**Selection among crystals that contain molybdenum by transverse speed of sound**

The search covers 10 crystals that contain molybdenum. Target: a transverse speed of sound of 2.037 km/s, tolerance 0.090 km/s. Each candidate is calculated separately with PET-MAD-S 1.6 in UPET 0.3.1.

For each candidate, volume per atom is already available from earlier calculations:

<table>
<tr><th>candidate</th><th>structure</th><th>volume per atom (Å³)</th></tr>
<tr><td>ZrNbMo2</td><td>P2/m</td><td>17.7</td></tr>
<tr><td>Na2TiMoO6</td><td>P4/mmm</td><td>11.5</td></tr>
<tr><td>WMo</td><td>Cmmm</td><td>15.9</td></tr>
<tr><td>TiPtMo2</td><td>P4_2/mmc</td><td>15.6</td></tr>
<tr><td>HfTiMo2S8</td><td>C2/m</td><td>19.5</td></tr>
<tr><td>Nb2Mo3N5</td><td>P-6m2</td><td>10.4</td></tr>
<tr><td>Re3MoTe4S4</td><td>R3m</td><td>21.6</td></tr>
<tr><td>Ti3Mo5N8</td><td>Pmm2</td><td>9.9</td></tr>
<tr><td>WMo2</td><td>Fmmm</td><td>15.9</td></tr>
<tr><td>W2MoN3</td><td>P-62m</td><td>10.1</td></tr>
</table>

For crystals that contain molybdenum, earlier results show that those with a larger volume per atom mostly have a lower transverse speed of sound. The next candidate is chosen on this basis. First run: TiPtMo2, giving 2.519 km/s. The last value is too high. Moving to a larger volume per atom, the next candidate is WMo, with 15.9 Å³. It gives 2.756 km/s. Against the rule of thumb, WMo moved the result away from the target. The volume per atom does not determine the outcome alone. The search goes on. To bring the value down, a crystal with a larger volume per atom is taken: ZrNbMo2, at 17.7 Å³. Its result is 2.437 km/s. From a straight line through the two latest results, the target corresponds to a volume per atom of about 20.0 Å³. The next candidate is HfTiMo2S8, at 19.5 Å³, with a result of 2.753 km/s. The value for HfTiMo2S8 is further from the target than before, which the rule of thumb does not predict. Other factors besides the volume per atom apply, and the search proceeds. Since the value exceeds the target, Re3MoTe4S4 is chosen next for its larger volume per atom of 21.6 Å³. Result: 1.987 km/s. This is the crystal sought, and the search ends.